Among 10 crystals that contain indium, a crystal with a band gap of 1.2 eV within 0.1 eV is sought. The band gap is calculated for one candidate at a time, with WC in SIESTA 5.4.2. Structural relaxation had been carried out separately, with PBE, prior to these calculations. Known values of mean atomic mass for all candidates are given in the following table.

| candidate | mean atomic mass (u) |
|---|---|
| AlGaInP3 (Cm) | 50.7 |
| Al2GaInP4 (P-42m) | 45.3 |
| AlInCdO4 (R3m) | 45.5 |
| In2WO6 (P4_2/mnm) | 56.6 |
| AlIn3O6 (R3) | 46.7 |
| Cs2InCuI6 (Fm-3m) | 120.6 |
| Al2Ga2InAs2P3 (Cm) | 55.1 |
| Sr2In2O5 (Ima2) | 53.9 |
| AlIn5P6 (P-4m2) | 65.6 |
| InAgHg2Se4 (Cm) | 117.5 |

Among crystals that contain indium, a higher mean atomic mass has mostly gone with a smaller band gap in earlier results. The choice of candidate is guided by this. The first candidate is AlGaInP3, with a calculated band gap of 1.5 eV. A higher mean atomic mass is sought because the last value is too high. The candidate AlIn5P6 (65.6 u) is taken and gives 0.8 eV. A straight-line estimate through the last two results gives a mean atomic mass of about 57.1 u. The nearest remaining candidate, In2WO6 at 56.6 u, yields 1.2 eV. The target of 1.2 eV is met, so this is the crystal that was looked for.